### Screening crystals of space group Cmc2_1 for a particular band gap

Calculations with PBE in GPAW are used to identify which of 11 crystals of space group Cmc2_1 reaches a band gap of 1.491 eV, within 0.080 eV. The candidates are treated one at a time.

For each candidate, the mean nearest-neighbour distance is already known from previous calculations:

| candidate | mean nearest-neighbour distance (Å) |
|---|---|
| CaMgF4 | 2.047 |
| Al3AsP2 | 2.402 |
| Cs2PbO3 | 2.436 |
| Al3PN2 | 1.998 |
| Na2S3 | 2.439 |
| MgTi2O5 | 1.928 |
| TaTlO4 | 2.043 |
| ScIn2N3 | 2.129 |
| Al2InP3 | 2.413 |
| Zn3SO2 | 2.067 |
| HfGeTe4 | 2.755 |

Among crystals of space group Cmc2_1, previous calculations indicate that a larger mean nearest-neighbour distance usually goes with a smaller band gap. This trend informs which candidate to examine next.

Beginning with Al2InP3, the band gap is found to be 1.828 eV.

With the value above the target, Na2S3 is chosen for its larger mean nearest-neighbour distance of 2.439 Å. Its result is 1.094 eV.

The last result lies below the target, which points to a crystal with a smaller mean nearest-neighbour distance. Cs2PbO3, at 2.436 Å, produces 1.502 eV.

This crystal is therefore the one sought, and the search ends here.